I searched 12 crystals that contain scandium for a mean nearest-neighbour distance of 2.1425 Å, with a tolerance of 0.0100 Å, calculating one candidate at a time with LAK in VASP. For each candidate I already had the mean atomic mass, shown in this table.

| candidate | mean atomic mass (u) |
|---|---|
| YSc2In2N5 (R3m) | 47.8 |
| ScGa3N4 (Pm-3m) | 38.8 |
| ScBiO3 (R3m) | 60.4 |
| Sc2ZnSnN4 (Pm) | 41.3 |
| Sc2O3 (P6/mmm) | 27.6 |
| ScZnAlSnN4 (Pm) | 39.0 |
| ScIn3N4 (P3m1) | 55.7 |
| Sc2AsS (R-3m) | 49.2 |
| YScH6O6 (P-6) | 16.9 |
| Sc2InN3 (P-3m1) | 41.1 |
| YScInN3 (P3m1) | 48.5 |
| ScAl2N3 (Immm) | 23.5 |

For crystals that contain scandium, earlier results show that those with a higher mean atomic mass mostly have a larger mean nearest-neighbour distance, so I used that to guide the choice. For ScGa3N4, my first candidate, the mean nearest-neighbour distance is 2.1674 Å. Since the value is too high, the next choice is Sc2O3, whose mean atomic mass is lower at 27.6 u. The result is 2.1400 Å. This crystal is the one I was searching for.